Search among films that contain cobalt for a target maximum atomic spin moment

The search concerns 9 films that contain cobalt, of which one with a maximum atomic spin moment of 1.4 μB (within 0.1 μB) is wanted. Each maximum atomic spin moment is calculated separately with LDA in CP2K 2026.2. The geometries were taken from an earlier relaxation with PBE. For each candidate, the density of states near the Fermi level from earlier calculations is shown in the table.

```json
[
  {"candidate": "AlCoNi(110)", "crystal structure": "half-Heusler", "film": "3.9 Å", "DOS within 0.2 eV of the Fermi level (states/eV per atom)": 1.32},
  {"candidate": "Al2CoNi(110)", "crystal structure": "P4/mmm", "film": "6.1 Å", "DOS within 0.2 eV of the Fermi level (states/eV per atom)": 0.62},
  {"candidate": "CoNiSi2(110)", "crystal structure": "Pmm2", "film": "4.4 Å", "DOS within 0.2 eV of the Fermi level (states/eV per atom)": 0.78},
  {"candidate": "Co3Ge2(11-20)", "crystal structure": "P-6m2", "film": "3.9 Å", "DOS within 0.2 eV of the Fermi level (states/eV per atom)": 1.32},
  {"candidate": "Mn2CoSi(110)", "crystal structure": "F-43m", "film": "4.0 Å", "DOS within 0.2 eV of the Fermi level (states/eV per atom)": 0.78},
  {"candidate": "TiCo2Sn(110)", "crystal structure": "Heusler", "film": "6.5 Å", "DOS within 0.2 eV of the Fermi level (states/eV per atom)": 0.70},
  {"candidate": "FeCo(110)", "crystal structure": "CsCl type", "film": "4.0 Å", "DOS within 0.2 eV of the Fermi level (states/eV per atom)": 0.82},
  {"candidate": "ZrCoH3(100)", "crystal structure": "Cmcm", "film": "3.5 Å", "DOS within 0.2 eV of the Fermi level (states/eV per atom)": 0.42},
  {"candidate": "Al2CoAg(110)", "crystal structure": "P4/mmm", "film": "8.2 Å", "DOS within 0.2 eV of the Fermi level (states/eV per atom)": 0.50}
]
```

For films that contain cobalt, a higher density of states near the Fermi level has mostly been found together with a larger maximum atomic spin moment. The next candidate is chosen on this basis. A maximum atomic spin moment of 0.0 μB is obtained for the first candidate, Al2CoAg(110). As the value is too low, CoNiSi2(110) is calculated next, its density of states near the Fermi level being higher at 0.78 states/eV per atom. The result is 0.0 μB. Too low a value is obtained, so the search moves to a higher density of states near the Fermi level. For Co3Ge2(11-20), with 1.32 states/eV per atom, the result is 1.4 μB. The crystal sought is thus found after three runs.